Zinc-doped crystals that contain oxygen: matching a target substitution energy

The task is to find which of 10 zinc-doped crystals that contain oxygen has a substitution energy of 2.102 eV, within 0.090 eV. The substitution energy is calculated for one candidate at a time, with PET-OMat-S+D3(BJ) in UPET. Earlier calculations give the distance to the site's neighbours of each candidate. The table lists them.

```
candidate  crystal structure                      defect  mean distance to neighbours (Å)
TaInO4                  P2/c  Zn-doped, cell of 24 atoms                             2.15
Li7TaO6                   R3  Zn-doped, cell of 28 atoms                             2.01
ScInSi2O7                 C2  Zn-doped, cell of 44 atoms                             2.17
SiO2                P4_2/mnm  Zn-doped, cell of 24 atoms                             1.96
GaAgO2                Pna2_1  Zn-doped, cell of 32 atoms                             1.96
LaGaO3                  R-3c  Zn-doped, cell of 30 atoms                             2.06
Sc2AlGaO6                 R3  Zn-doped, cell of 40 atoms                             2.14
LiAlO2              P4_12_12  Zn-doped, cell of 32 atoms                             2.03
GaInO3                   R32  Zn-doped, cell of 40 atoms                             2.19
Al3InO6                   R3  Zn-doped, cell of 40 atoms                             2.18
```

The candidates are zinc-doped crystals that contain oxygen. For such zinc-doped crystals that contain oxygen, earlier results link a larger distance to the site's neighbours with a lower substitution energy in most cases. The choice relies on this link. Zn-doped SiO2 is calculated first. Its substitution energy is 8.055 eV. The result is above the target. So a crystal with a larger distance to the site's neighbours comes next: Zn-doped GaInO3, at 2.19 Å. It yields 1.466 eV. The last two results suggest, on a straight line, a distance to the site's neighbours of about 2.17 Å. The nearest candidate still open is Zn-doped ScInSi2O7 (2.17 Å). Its result is 1.801 eV. Drawn straight through the last two results, the line meets the target near 2.15 Å in distance to the site's neighbours. Zn-doped TaInO4 comes nearest of the rest, at 2.15 Å. The value is 2.428 eV. The search ends without a match. The results so far and the search rule put the wanted distance to the site's neighbours between 2.15 Å and 2.17 Å. No untried candidate falls in that range. The closest result came from Zn-doped ScInSi2O7, at 1.801 eV. The search took four runs.